## Which thickness of a film with (100) faces gives CoPdGe (P4/nmm) the wanted net spin moment per atom

I want to know at which thickness of a film with (100) faces the net spin moment per atom of CoPdGe (P4/nmm) reaches 0.285 μB, within 0.010 μB. I answer this with PBEsol calculations in VASP. The available runs cover 3.6, 5.4, 7.1 and 8.9 Å and nothing in between.

The run at 3.6 Å comes out at 0.453 μB. My first run used a setting at one end of the available range, and the value came out too high. That left only the settings on one side. I ran 7.1 Å next, and it gave 0.267 μB.

The target sits between the values at 3.6 Å and 7.1 Å. At 5.4 Å, in between, I get 0.291 μB. This result meets the target within the tolerance, and three runs were enough.